## Finding the pressure at which Mg2Sn (antifluorite) reaches a target lattice parameter a

At what pressure does Mg2Sn (antifluorite) reach a lattice parameter a of 6.4659 Å, within 0.0100 Å? Calculations with LDA in CP2K can answer that, as follows. Only the following settings can be run: 0, 1.5, 3, 4.5 and 6 GPa.

A first run at 0 GPa comes out at 6.7024 Å. The value so far is too high. Since pressure usually shortens the lattice parameters, the next setting to try is 3 GPa, which gives 6.5700 Å.

From a straight line through the two most recent results, the target should be at about 5.4 GPa. The run at 6 GPa, as close as possible to that, gives 6.4663 Å. At 6 GPa the result, 6.4663 Å, is close enough to 6.4659 Å, so the search ends after three runs.

Here are all the runs described above, in the order they were made:

| pressure (GPa) | a (Å) |
|---|---|
| 0 | 6.7024 |
| 3 | 6.5700 |
| 6 | 6.4663 |